### Point defects in crystals that contain scandium: selection by substitution energy

This entry seeks a crystal with a substitution energy of 2.7 eV, within 0.3 eV, among 13 point defects in crystals that contain scandium. Each candidate is calculated in turn with MACE-MPA-0+D3(BJ), using MACE 0.3.16. The change in volume per atom of each candidate is known from earlier calculations and is listed below.

| candidate | crystal structure | defect | change in volume (%) |
|---|---|---|---|
| ScInN2 | R-3m | Ge-doped, +1.2% biaxial strain in the (0001) plane, cell of 28 atoms | 3.5 |
| ScGaBi2O6 | R3 | Cd-doped, cell of 40 atoms | -1.2 |
| Sc2GaInO6 | R3 | Zn-doped, cell of 40 atoms | 1.1 |
| ScAlInN3 | P-3m1 | O-doped, cell of 48 atoms | 0.0 |
| ScAlGaN3 | P3m1 | Cd-doped, cell of 36 atoms | 2.4 |
| Sc5AlN6 | P2/m | S-doped, cell of 24 atoms | 4.1 |
| ScAgP2S6 | P-31c | Ca-doped, cell of 40 atoms | 1.1 |
| Sc3AlN4 | I4/mmm | O-doped, cell of 32 atoms | -0.4 |
| ScAl2InN4 | I-4 | Si-doped, −1% biaxial strain in the (001) plane, cell of 32 atoms | -2.7 |
| ScTaSi2O8 | I-4m2 | Ge-doped, cell of 36 atoms | 1.5 |
| Sc2BiSbTe2Se4 | P1 | S-doped, cell of 30 atoms | -0.9 |
| Sc4InN5 | C2/m | C-doped, cell of 30 atoms | 1.0 |
| Sc3Al2GaN6 | Cm | In-doped, cell of 24 atoms | 6.4 |

In earlier results for point defects in crystals that contain scandium, those with a larger change in volume per atom have mostly shown a higher substitution energy. The search makes use of this.

For O-doped Sc3AlN4, the first candidate, the substitution energy comes out at -3.3 eV. With the result below the target, S-doped Sc5AlN6 follows, having a change in volume per atom of 4.1 %, which is larger. Its result is 1.3 eV. Linear estimation from the last two results points to a change in volume per atom near 5.5 %. In-doped Sc3Al2GaN6, whose change in volume per atom is 6.4 %, is the closest left, and it gives 3.0 eV. This crystal meets the target within the tolerance and is the one sought, found after three runs.